Finding the strain along [010] under uniaxial stress at which Si2GeN4 (Pm) reaches a target mean nearest-neighbour distance

We sought the strain along [010] under uniaxial stress at which the mean nearest-neighbour distance of Si2GeN4 (Pm) reaches 1.7488 Å, within 0.0005 Å, using PET-OMAD-S calculations in UPET 0.3.1. Runs can be carried out only at -2, -1, 0, +1 and +2 %, with no intermediate settings.

A first calculation at 0 % gives a value of 1.7551 Å.

With the current value too high, the choice of the next setting follows from the fact that stretching a crystal usually moves its atoms apart. Accordingly, −1 % is calculated next and yields 1.7526 Å.

According to a linear estimate from the last two runs, the target is reached at about −2.5 %. At −2 %, the closest available setting, we find 1.7487 Å.

This value is within the tolerance, so the search ends after three runs.